Runs with PBEsol in CP2K 2026.2 search for the pressure that brings the change in volume per atom of Pd2Ge (P6_3/mmc) to -3.963 %, within 0.200 %. The available settings are 2.5, 5, 7.5 and 10 GPa, and nothing in between can be run.

A first calculation at 10 GPa returns -4.963 %.

Already at an end of the range, the first run gave a value that is too low. That leaves settings on one side only. Next is 5 GPa, which gives -2.677 %.

From the last two runs, a linear estimate gives roughly 7.8 GPa. 7.5 GPa is the nearest setting on offer, and it yields -3.865 %.

Close enough to -3.963 %. The search stops after three runs.